This section searches 11 crystals of space group P4/mmm for a density of 6.82 g/cm³ within 0.10 g/cm³. Each candidate is calculated in turn with r2SCAN in the unnamed code. For all candidates, the mean atomic mass is known in advance, as the following table shows.

```
candidate  mean atomic mass (u)
Al2CuRu                   54.64
Ga2PN                     46.11
MgHgS2                    72.25
Sc3AuRu2                  89.00
Ti2SnPbO6                 51.76
MgZr2Ti                   63.66
Pb2TeS                   143.51
GaAlP2                    39.66
CaHf2PbO6                 70.03
CoNiSi2                   43.45
ZnHgTeS                  106.41
```

Among crystals of space group P4/mmm, a higher mean atomic mass mostly goes with a higher density, according to earlier results. The search uses this to pick the next candidate. For the first candidate, Sc3AuRu2, the calculation yields 8.59 g/cm³. To bring the result down, we take a crystal with a lower mean atomic mass, namely Ti2SnPbO6 at 51.76 u. Its result is 7.11 g/cm³. From a linear estimate through the last two results, the target lies at a mean atomic mass of about 44.46 u. The closest remaining crystal, CoNiSi2 (43.45 u), gives 6.82 g/cm³. The value lies within the tolerance, so this is the crystal in question and no further candidates need checking.